The aim was to identify, among 10 crystals that contain chlorine, a crystal whose maximum zone-centre phonon frequency without LO shift equals 695.35 cm⁻¹ to within 20.00 cm⁻¹. Calculations at the rVV10 level were run with the unnamed plane-wave code for one candidate at a time.

The mean nearest-neighbour distance of each candidate is known from earlier calculations and is listed below.

| candidate | structure | mean nearest-neighbour distance (Å) |
|---|---|---|
| CoCl3 | P3_212 | 2.2700 |
| BeCl2 | Ibam | 2.0391 |
| MnZnCl4 | C2/m | 2.5129 |
| Ge4NClF4 | Cm | 1.9966 |
| TiCoCl6 | R3 | 2.3815 |
| MnCl3 | P3_212 | 2.3016 |
| Pb4NClF4 | Cm | 2.3335 |
| CdGe2Cl6 | P-3m1 | 2.7058 |
| MnZnBr2Cl2 | C2/m | 2.5596 |
| Sn4NClF4 | Cm | 2.1966 |

For crystals that contain chlorine, it was found earlier that the maximum zone-centre phonon frequency without LO shift is mostly lower where the mean nearest-neighbour distance is larger. This trend is used in selecting candidates. MnZnCl4 was calculated first, yielding a maximum zone-centre phonon frequency without LO shift of 245.60 cm⁻¹. The value falls short of the target. Accordingly, Ge4NClF4, whose mean nearest-neighbour distance is smaller at 1.9966 Å, was calculated next and yielded 684.54 cm⁻¹. The target of 695.35 cm⁻¹ is thus met within the tolerance, and the search is concluded after two runs.